I ask at which pressure the minimum direct gap of InAlN2 (R3m) reaches 0.84 eV, within 0.01 eV, and answer it with revPBE calculations in GPAW. Only the settings 0, 1.5, 3 and 6 GPa are open to calculation.

Beginning with 1.5 GPa, I get 0.76 eV. That is too low, and one run does not show which way to go, so I make a second run at 3 GPa. It gives 0.78 eV. On a straight line through the last two runs the target lies at about 7.5 GPa, so I go to 6 GPa, the nearest setting on offer. It gives 0.83 eV. This result lies close enough to 0.84 eV, and the search ends after three runs.

For reference, here are all the runs described so far, in the order they were made.

```
pressure (GPa)  minimum direct gap (eV)
1.5                                0.76
3                                  0.78
6                                  0.83
```